## Screening crystals of space group Pmm2 that contain niobium for density of states near the Fermi level

Calculations with PBEsol in GPAW, carried out for one candidate at a time, are used to find which of 9 crystals of space group Pmm2 that contain niobium has a density of states near the Fermi level of 1.23 states/eV per atom within 0.03 states/eV per atom.

The table below lists the volume per atom of each candidate, taken from earlier calculations.

```json
[
  {"candidate": "Sc2TaNbAg4", "volume per atom (Å³)": 17.67},
  {"candidate": "NbWSiC", "volume per atom (Å³)": 13.38},
  {"candidate": "Nb2W2Si3Ge", "volume per atom (Å³)": 15.31},
  {"candidate": "Y2HfNb", "volume per atom (Å³)": 24.23},
  {"candidate": "Zr2TaNbN4", "volume per atom (Å³)": 11.01},
  {"candidate": "Ti3NbSi2C2", "volume per atom (Å³)": 13.50},
  {"candidate": "HfNbN2", "volume per atom (Å³)": 11.14},
  {"candidate": "Nb3AlAgMo3", "volume per atom (Å³)": 16.12},
  {"candidate": "ZrNb3N4", "volume per atom (Å³)": 10.67}
]
```

Earlier results for crystals of space group Pmm2 that contain niobium show that those with a larger volume per atom mostly have a higher density of states near the Fermi level. This trend guides the choice of candidates.

The first candidate is Nb2W2Si3Ge, with a density of states near the Fermi level of 0.53 states/eV per atom.

As the result falls short of the target, the next candidate has a larger volume per atom. This is Y2HfNb, at 24.23 Å³, which gives 1.23 states/eV per atom.

With its result inside the tolerance, this crystal is the one sought, and no further candidates are examined.